# Finding the biaxial strain in the (010) plane at which TaAlO4 (Pbcn) reaches a given in-plane stress

We seek the biaxial strain in the (010) plane at which TaAlO4 (Pbcn) has an in-plane stress of 6.468 GPa, to within 0.700 GPa. The in-plane stress is calculated with PBEsol using the unnamed code. Consider only -1.6, -0.8, +0.8 and +1.6 %, since runs at any other setting are not possible here.

The run at -0.8 % returns -3.614 GPa.
The current result is too low. It is known that more stretching needs more tensile stress. The search therefore moves to +0.8 %, which gives 3.508 GPa.
The line through the two most recent results meets the target at roughly +1.46 %. Rounded to an available setting, this is +1.6 %, giving 6.883 GPa.
The result is within the tolerance of the target value, so no further run is needed. The search took three runs.